For MoP (WC type), the question is at which pressure the Debye temperature reaches 555 K, within 2 K. Calculations with PET-OMAD-S in UPET answer it one run at a time. It helps to keep in mind that the calculations cover just 0, 2, 4, 6 and 8 GPa, and nothing beyond these settings.

The search opens at 4 GPa, with a result of 547 K. This falls short of the target. One result alone cannot tell us the direction to go, so we try 0 GPa next and get 531 K. If the result changed in a straight line, the target would lie at about 6.0 GPa. The run at 6 GPa, the nearest available setting, gives 555 K. That result lies within the tolerance, and the search ends here, after three runs.